# Search over strain along [0001] under uniaxial stress for the volume per atom of Mg2TiSiO6 (R3)

Target: a volume per atom of 9.483 Å³ for Mg2TiSiO6 (R3), to within 0.010 Å³. Variable: strain along [0001] under uniaxial stress. Calculations: LDA, CP2K. Calculations are available only at 0, +1, +2 and +3 %.

At 0 %, the calculation yields 9.314 Å³. The result is too low. The next setting, +1 %, was taken on the side indicated by the fact that stretching a crystal usually gives it more volume. It gave 9.380 Å³. By a linear estimate from the two latest runs, the target lies at about +2.6 %. The run is made at +3 %, the nearest possible setting, and gives 9.510 Å³. Runs at +1 % and +3 % enclose the target. The intermediate setting +2 % gives 9.445 Å³. Between the adjacent settings +2 % and +3 % the result passes the target 9.483 Å³, but neither value is within the tolerance. The nearest result belongs to +3 % and is 9.510 Å³. Interpolating linearly, the target would be reached at about +2.6 %.

Complete list of runs, in order of execution:

\begin{tabular}{lr}
\hline
strain (\%) & volume per atom (Å³) \\
\hline
0 & 9.314 \\
1 & 9.380 \\
3 & 9.510 \\
2 & 9.445 \\
\hline
\end{tabular}